This section describes a search among 8 crystals of space group Pnnm for a band gap of 2.453 eV (tolerance 0.040 eV). Candidates were calculated sequentially with HSE06 in VASP.

Earlier calculations provide the mean nearest-neighbour distance for every candidate. These values are collected in the following table.

| candidate | mean nearest-neighbour distance (Å) |
|---|---|
| Mg2C3 | 1.668 |
| Ba2SO | 2.769 |
| LaAuS2 | 2.464 |
| SiN | 1.736 |
| LaAuSe2 | 2.589 |
| CN | 1.424 |
| LaAuTe2 | 2.765 |
| LaAuO2 | 2.115 |

The choice of the next candidate draws on earlier results for crystals of space group Pnnm, in which a larger mean nearest-neighbour distance was mostly accompanied by a smaller band gap.

The calculation for LaAuO2, the first candidate, gives 3.375 eV. Being above the target, this result points to a larger mean nearest-neighbour distance. LaAuSe2, with 2.589 Å, was therefore calculated next and gives 2.310 eV. A straight line through the last two results puts the target at a mean nearest-neighbour distance of about 2.525 Å. Of the remaining candidates, LaAuS2 comes closest (2.464 Å), and it gives 2.435 eV. Its value matches the target of 2.453 eV within the tolerance, so this is the crystal being looked for.